For VCo (CsCl type), the share of V replaced by Hf is varied until the calculated volume per atom equals 12.101 Å³ within 0.200 Å³. All runs use r2SCAN in the unnamed code. Calculations are available only at the following settings: 0, 25, 50, 75 and 100 %.

The first run, at 75 %, gives 14.960 Å³. This is above the target. As a single run does not show in which direction to move, a second run is made at 50 %. It gives 14.003 Å³.

The linear estimate based on the last two runs is approximately 0 %. The closest setting that can be used is 0 %, and it yields 12.051 Å³. This is within the tolerance of the target, and the search ends.